At what pressure does GaBN2 (R3m) have a mean nearest-neighbour distance of 1.6319 Å, within 0.0020 Å? Calculations with PBEsol in VASP answer this. Runs exist for 0, 5, 10 and 20 GPa only.

At 0 GPa, the starting point, the result is 1.6486 Å. It is known that pressure usually brings the atoms closer together. With the current value too high, the next run uses 10 GPa and yields 1.6312 Å. Here the result is close enough to 1.6319 Å to fall within the tolerance, which ends the search. For exactly 1.6319 Å, interpolating between runs gives a setting of about 9.60 GPa.